### Finding the biaxial strain in the (111) plane that gives NaBr (rock salt) a chosen strain normal to the plane

Our target is a strain normal to the plane of 1.3 % for NaBr (rock salt), within 0.1 %. We vary the biaxial strain in the (111) plane and calculate each setting with PBE+SOC in SIESTA 5.4.2. Here the calculation accepts only a few settings, namely -1.5, -0.75, +0.75 and +1.5 %.

We start with +0.75 % and obtain -0.7 %. So far the result is too low. We know that a crystal that is stretched in a plane usually gets thinner across it. This points us to -0.75 %, and the run there gives 0.7 %. A straight line through the last two runs reaches the target at about -1.39 %. The nearest available setting is -1.5 %, which gives 1.3 %. The run at -1.5 % yields 1.3 % and so meets the target of 1.3 %.